Target: a band gap of 1.042 eV, within 0.200 eV, among 16 crystals that contain calcium. Each candidate is calculated in turn with HSE06 in VASP 6.6.1. The crystal structures were relaxed beforehand with r2SCAN. For all candidates, the mean atomic mass is known beforehand:

```
candidate     structure  mean atomic mass (u)
SrCaRu2O6        P4/mmm                  42.6
CaMg2ZnCd2O6         Cm                  39.6
CaNi4O8            R-3m                  31.0
CaMgC2O6            R-3                  18.4
SrCaZrSnO6        F-43m                  43.4
CaAlSbS             R3m                  55.2
CaAlBiO          P6_3mc                  73.0
Sr2CaSe3          P-3m1                  75.4
CaCu2GeTe4          I-4                  93.8
Ca12Si3SnO4       Im-3m                  37.4
Ca3GeS             Pnma                  45.0
SrCa3O4           Pm-3m                  34.0
Ca2Mg4Bi3P         P3m1                  83.5
CaAgP             P-62m                  59.6
CaMg2N2           P-3m1                  23.3
Ca2H3NO6          P-62m                  16.1
```

For crystals that contain calcium, earlier results show that a higher mean atomic mass mostly goes with a smaller band gap, and the choice of candidates follows this.

We start with CaAlBiO, which gives 1.427 eV.

The result is too high. Next is Sr2CaSe3, whose mean atomic mass is higher (75.4 u), giving 3.058 eV.

The result for Sr2CaSe3 runs against the rule of thumb and away from the target, showing that more than the mean atomic mass counts. The search goes on. To lower the result, CaCu2GeTe4 is chosen for its higher mean atomic mass of 93.8 u. It gives 0.739 eV.

By a straight line through the two latest results, the target lies near a mean atomic mass of 91.4 u. Ca2Mg4Bi3P, at 83.5 u, is nearest and gives 1.051 eV.

With the target of 1.042 eV met within tolerance, this crystal ends the search. In total, four runs were made.